**Band gap screening across crystals that contain scandium**

This section searches 10 crystals that contain scandium for one with a band gap of 2.3 eV to within 0.1 eV, calculating the band gap of each candidate in turn with r2SCAN in GPAW. The calculations used structures previously relaxed with PBEsol. Candidates and their known mean atomic mass:

```
candidate      structure  mean atomic mass (u)
Y3Sc2InN6           P2/m                 46.29
Ca2Mg2ScHfGe4       Amm2                 64.27
ScGaN2             P-3m1                 35.67
ScAl2InN4           P2/m                 33.72
ScGa2InO6             R3                 39.52
Y2ScAlO6          P4/mmm                 34.57
ScTaGe4             F222                 86.07
YSc3InN5              Cm                 40.86
Sc6InB2Sb         P4/mmm                 52.79
LuSc2AlO6          P-6m2                 38.79
```

Among crystals that contain scandium, a higher mean atomic mass mostly goes with a smaller band gap, according to earlier results. The choice of the next candidate follows this trend.

The first candidate is Sc6InB2Sb. Its band gap comes out as 0.0 eV.

The value is below the target. The next candidate, ScAl2InN4, has a lower mean atomic mass (33.72 u) and gives 2.3 eV.

This is within the tolerance of the target, so this crystal is the one sought.